**Selecting among crystals with the cubic Laves structure by shear modulus**

The question here is which of 12 crystals with the cubic Laves structure has a shear modulus of 17.0 GPa, within 3.0 GPa, with the shear modulus calculated for one candidate at a time at the PBEsol level in VASP. For each of the candidates, the formation energy has already been calculated in earlier work, and these values are collected in the table below.

\begin{tabular}{lr}
\hline
candidate & formation energy (eV/atom) \\
\hline
YAl2 & -0.551 \\
HfIr2 & -0.664 \\
MnCo2 & 0.131 \\
NaPt2 & -0.289 \\
CaAl2 & -0.344 \\
ZrFe2 & -0.313 \\
HfCo2 & -0.413 \\
ZrNb2 & 0.049 \\
NaAg2 & -0.055 \\
SrCo2 & 0.393 \\
ThCo2 & -0.242 \\
Au2Pb & -0.062 \\
\hline
\end{tabular}

Since earlier results for crystals with the cubic Laves structure show that those with a higher formation energy mostly have a lower shear modulus, the formation energy of each candidate offered a guide to where its shear modulus would lie.

Beginning with MnCo2, one obtains a shear modulus of 68.7 GPa.

The value lies above the target, which points to a candidate whose formation energy is higher. For SrCo2, with 0.393 eV/atom, the result is 15.8 GPa.

The crystal thus satisfies the requirement, and the search concluded after two runs.